At what share of Ga replaced by In does the band gap of Al2Ga3N5 (Cm) come to 1.5 eV, within 0.1 eV? Calculations with r2SCAN+rVV10 in VASP answer this. Before these calculations, the structures were relaxed with PBEsol. Values exist only at 0, 33.3, 66.7 and 100 %, with no intermediate settings.

The search starts at 100 %, with 1.1 eV. A value below the target at the outermost setting leaves settings on one side only. The next, 33.3 %, yields 2.1 eV.

By a straight line through the two latest runs, the target lies at about 73 %, so 66.7 % is next, giving 1.5 eV. The result matches the target of 1.5 eV within the tolerance, so the search ends after three runs.